## Finding the biaxial strain in its plane that gives CrPSe4 (single layer) the wanted maximum atomic spin moment

At what biaxial strain in its plane does the maximum atomic spin moment of CrPSe4 (single layer) come to 3.19 μB, within 0.01 μB? This is settled by calculations with CP2K using LDA. The crystal structures used here had previously been relaxed with PBEsol. Only the settings 0, +1.5, +3 and +6 % are accessible to the calculations, which restricts the comparison to these points.

A calculation at 0 % provides the starting value of 3.14 μB.
A value that is too low at the very end of the range leaves only the settings on one side to be tried, and the search accordingly moved to +3 %, where the result was 3.19 μB.
This lies within the tolerance, and the search ended there.